# Dependence of the minimum direct gap of SrZrO3 (cubic perovskite) on biaxial strain in the (111) plane

This section determines the biaxial strain in the (111) plane at which the minimum direct gap of SrZrO3 (cubic perovskite) reaches 3.21 eV, within 0.02 eV, using PBE calculations in VASP 6.6.1. Calculations are available only at the settings 0, +1, +2 and +3 %.

The first run, at 0 %, gives 3.62 eV. The value from the first run, made at the end of the available range, is too high. The search accordingly moves to the settings that remain on one side, beginning with +1 %, which gives 3.49 eV. By a linear estimate through the last two points, the target lies at about +3.2 %. The next run therefore uses +3 % and gives 3.21 eV. This satisfies the tolerance, which concludes the search.